The question considered here is the strain along [001] under uniaxial stress at which TaFePb2O6 (Pmm2) attains a band gap of 2.006 eV, with a tolerance of 0.020 eV. Calculations with HSE06, carried out in VASP 6.6.1, are used to answer it. Structural relaxation had been performed separately, with r2SCAN, before the values reported here were computed. Calculations are available only at -1, 0, +1 and +2 %.

Initially, a run is made at 0 %. It returns 2.118 eV. The value lies above the target, but with only one point the direction in which to proceed is undetermined. A run at +2 % gives 2.351 eV. On a linear estimate from the last two points, the target would be met at about −1.0 %. A run at −1 %, the nearest setting available, gives 2.010 eV. With this result inside the tolerance, the search is complete after three runs.